### A search over crystals that contain aluminium for a chosen value of elastic constant C12

To find an elastic constant C12 of 15.4 GPa, within 0.9 GPa, among 8 crystals that contain aluminium, we calculate the elastic constant C12 of single candidates in turn, with RPBE in GPAW. Earlier calculations have already provided the mean nearest-neighbour distance for all candidates. They are collected in the following table.

```
candidate  structure  mean nearest-neighbour distance (Å)
Al2SbAs        P-4m2                                2.579
Al2AsP           R3m                                2.428
AlP        rock salt                                2.552
Al2GaAs3        P3m1                                2.504
GaAlAs2        P-4m2                                2.507
Al2InAs3        P3m1                                2.526
Al3As2P         P3m1                                2.450
GaAlSb2        P-4m2                                2.717
```

For crystals that contain aluminium, earlier results suggest that mean nearest-neighbour distance and elastic constant C12 mostly move in opposite directions. A candidate with a larger mean nearest-neighbour distance is therefore likely to have a lower elastic constant C12, and we choose accordingly.

The first candidate is Al2AsP, and its elastic constant C12 comes out as 42.6 GPa. This is too high, so we turn to a crystal with a larger mean nearest-neighbour distance: Al2SbAs, whose mean nearest-neighbour distance is 2.579 Å. It gives 19.4 GPa. The value lies above the target. Moving to a larger mean nearest-neighbour distance, we calculate GaAlSb2, whose mean nearest-neighbour distance is 2.717 Å, and get 14.9 GPa. The search is finished, since this crystal comes close enough to 15.4 GPa. It took three runs.